This search concerns Sc2AlInN4 (P2/m) and its volume per atom. The target is 10.63 Å³, with a tolerance of 0.01 Å³. The setting to vary is the biaxial strain in the (001) plane, and the runs use LDA in CP2K 2026.2. The only settings that can be computed are -1.5, -1, -0.5 and 0 %.

The first setting tried is -1 %. The calculation gives 10.47 Å³.

The last value was too low. It is known that stretching a crystal usually gives it more volume. We therefore try -0.5 %. With this setting the result is 10.55 Å³.

A straight line through the two latest runs suggests about 0.00 %. The run is made at 0 %, the closest available setting. It gives 10.63 Å³.

The result lies within the tolerance. The search took three runs in total.